Exercise: at which biaxial strain in the (001) plane does the minimum direct gap of Li4NF (I4_1/a) reach 2.432 eV, within 0.010 eV? We answer this with vdW-DF-cx calculations in VASP 6.6.1. Before the calculations, each structure was relaxed using PBEsol. Consider only -2.4, -1.2, 0, +1.2 and +2.4 %, since runs at any other setting are not possible here.

Start with +1.2 %. The result is 2.369 eV. The first value lies below the target. A second run at −1.2 % is needed to find the direction, and it yields 2.498 eV. A straight line through the last two runs reaches the target at about 0.0 %. The nearest available setting is 0 %, which gives 2.432 eV. The result is within the tolerance of the target value, so no further run is needed. The search took three runs.